This entry searches 11 crystals of space group Cm for a band gap of 4.95 eV. A deviation of 0.10 eV is accepted. Each candidate is calculated in turn with PBE0@PBE in GPAW. The structures used here come from an earlier relaxation with PBEsol. The table gives the known mean atomic mass for every candidate.

```
candidate    mean atomic mass (u)
Ga5InN6                        46
In2SiGeO7                      40
Al2AsP                         40
Zn4SeS3                        55
Al3In5AsP7                     59
Al2Ga3Sb3P2                    69
Al2SiGeO7                      24
Cd6TeSe2S3                     88
Ga2AsP                         61
Si7Sn                          39
In4Br3N3                       74
```

For crystals of space group Cm, the mean atomic mass and the band gap tend to move in opposite directions. A higher mean atomic mass usually means a smaller band gap. The search uses this pattern.

The search starts with Zn4SeS3. The result is 3.74 eV.

A result that is too low calls for a lower mean atomic mass. The candidate In2SiGeO7 has 40 u. It yields 5.01 eV.

This crystal meets the target of 4.95 eV. The search ends here.